The question is which of 10 crystals of three elements reaches a maximum zone-centre phonon frequency without LO shift of 888.61 cm⁻¹, within 20.00 cm⁻¹. Each candidate is calculated in turn, with PBE in the unnamed code. The mean atomic mass is already known for each candidate:

| candidate | mean atomic mass (u) |
|---|---|
| TiAlC2 (P4/mmm) | 25 |
| Ni2AgSn (Heusler) | 86 |
| Ti2MnIr (P4/mmm) | 86 |
| ZnSiO3 (C2/m) | 28 |
| GeSn2C (R3m) | 81 |
| SrHfO3 (cubic perovskite) | 63 |
| ZnIn2O4 (spinel) | 51 |
| RbBiO2 (C2/c) | 82 |
| CdPb2Cl6 (I4/mmm) | 82 |
| BaGeO3 (R32) | 52 |

Among crystals of three elements, a higher mean atomic mass mostly goes with a lower maximum zone-centre phonon frequency without LO shift, according to earlier results. We use this to choose the next candidate.

Start with Ti2MnIr. The run gives 380.23 cm⁻¹. The result is too low. Next is a crystal with a lower mean atomic mass: ZnSiO3, with 28 u. It gives 878.94 cm⁻¹. This is the crystal we were looking for. No further candidate is needed.